Finding the pressure that gives Ta3Nb3C2N4 (Cm) a chosen lattice parameter b

The task is to find the pressure at which Ta3Nb3C2N4 (Cm) has a lattice parameter b of 3.0012 Å, give or take 0.0010 Å. We use r2SCAN in the unnamed code and try one setting after another. Only 0, 2.5, 5 and 7.5 GPa are available as settings for the runs, and any answer must be chosen from among them.

A first run at 0 GPa gives us 3.0089 Å. Because the current value is too high, we need to push it the other way. Here a basic physical fact helps: pressure usually shortens the lattice parameters. Following it, we choose 2.5 GPa and obtain 3.0015 Å. That is close enough to 3.0012 Å, so the answer is 2.5 GPa, where the value is 3.0015 Å. Altogether we needed two runs.